**Search over pressure for a target mean nearest-neighbour distance of TiTaSi3Ge (C2)**

This section finds the pressure giving TiTaSi3Ge (C2) a mean nearest-neighbour distance of 2.574 Å, within 0.001 Å, using PBE calculations in CP2K 2026.2. No runs are provided outside the set 0, 1.5, 3, 4.5 and 6 GPa.

The first run, at 1.5 GPa, gives 2.571 Å.

The current value is too low. Since pressure usually brings the atoms closer together, the next setting is 0 GPa, which gives 2.578 Å.

Result: no setting within the tolerance. Neighbouring settings 0 GPa and 1.5 GPa give values on either side of 2.574 Å. The nearer one is 1.5 GPa, at 2.571 Å. Interpolating linearly, 2.574 Å would be reached at about 0.9 GPa.